Finding the right bulk modulus among crystals that contain lead

Which of 10 crystals that contain lead has a bulk modulus of 152.5 GPa, to within 3.0 GPa? To find out, the bulk modulus is calculated for one candidate at a time with MACE-MPA-0 in MACE. Earlier calculations already give the formation energy of each candidate, as the table below shows.

| candidate | structure | formation energy (eV/atom) |
|---|---|---|
| Ge5Pb2C | P3m1 | 0.537 |
| Ni2AuPb | Heusler | 0.144 |
| PbTiO3 | cubic perovskite | -2.434 |
| Ba4SnPbO8 | P2/m | -2.204 |
| Sc2HfPbO6 | Pmn2_1 | -3.129 |
| Hf6GaPb | Pm-3 | -0.084 |
| MgPbO3 | cubic perovskite | -0.949 |
| Ti5NiPb2B | Amm2 | -0.200 |
| Ca2SnPbO6 | P4/mmm | -1.911 |
| HfRuPb2O6 | Fm-3m | -1.912 |

Previous results for crystals that contain lead suggest a useful rule: where the formation energy is higher, the bulk modulus is mostly lower. The search makes use of this.

We start with MgPbO3, which gives 126.6 GPa. The result falls short, pointing to a crystal with a lower formation energy. We take Ca2SnPbO6, at -1.911 eV/atom, and obtain 140.1 GPa. A straight line through the last two points suggests a formation energy near -2.795 eV/atom. Of those left, Sc2HfPbO6 (-3.129 eV/atom) comes closest, and yields 150.5 GPa. With that result, the search has found its crystal, after three runs.